### Finding a chosen band gap among crystals of space group Pm

Using GPAW 26.7.0 with HSE06@PBE, candidates among 12 crystals of space group Pm are calculated one by one until one has a band gap of 0.9 eV, within 0.1 eV. Geometries come from an earlier relaxation with PBE.

Known mean atomic masses of the candidates:

\begin{tabular}{lr}
\hline
candidate & mean atomic mass (u) \\
\hline
ZnSnO2 & 54.02 \\
SiGeSn4N8 & 49.12 \\
Al5GaSb4AsP & 66.46 \\
Zn2Pb4Te5Se & 139.71 \\
Ta3NbAs4O20 & 44.84 \\
Mg2Zn2SeS3 & 44.32 \\
Al5GaSb2As3P & 58.66 \\
Al2AsP & 39.96 \\
In4SeS3 & 79.30 \\
Mg3Zn5S8 & 41.02 \\
AlGaInBN4 & 34.80 \\
Li10PNCl4 & 16.01 \\
\hline
\end{tabular}

For crystals of space group Pm, earlier results link a higher mean atomic mass with a smaller band gap in most cases. Candidates are picked with this in mind.

The first calculation, for Mg3Zn5S8, gives 3.5 eV. Since the value is too high, a crystal with a higher mean atomic mass is chosen next. This is Zn2Pb4Te5Se, with 139.71 u, and it gives 0.9 eV. This is the crystal that was looked for, so the search stops here.